Here 13 crystals that contain lutetium are searched for a mean nearest-neighbour distance of 2.694 Å, within 0.030 Å. r2SCAN runs in the unnamed code take them one after another. Already at hand is the mean atomic mass of every candidate:

| candidate | mean atomic mass (u) |
|---|---|
| LuTaO4 (Cmc2_1) | 70.0 |
| LuAlGa2O6 (R3) | 43.7 |
| LaLu2YO6 (P4/mmm) | 67.4 |
| LuAuSeS (I4_1md) | 120.7 |
| Lu2Ni3Si5 (Ibam) | 66.6 |
| LaLuY2O6 (P3m1) | 58.8 |
| Lu2AlSi2 (Immm) | 86.6 |
| LuAlB4 (Cmmm) | 40.9 |
| LuYB4C4 (P4/m) | 35.5 |
| LuNiSb (half-Heusler) | 118.5 |
| LaLu2BiO6 (P-3m1) | 79.4 |
| LuAgSn (P-62m) | 133.8 |
| LuWO4 (Cmmm) | 70.5 |

For crystals that contain lutetium, a higher mean atomic mass has mostly come with a larger mean nearest-neighbour distance in earlier results, and the choice uses this.

The first candidate is LaLuY2O6. Its mean nearest-neighbour distance comes out as 2.299 Å.

The last result is below the target, so the search moves to a higher mean atomic mass. LaLu2BiO6, with 79.4 u, gives 2.221 Å.

The rule of thumb fails for LaLu2BiO6, whose result drifted from the target. More than mean atomic mass is at work. To bring the value up, the next candidate has a higher mean atomic mass: LuAuSeS (120.7 u). It returns 2.696 Å.

This is the crystal that was looked for.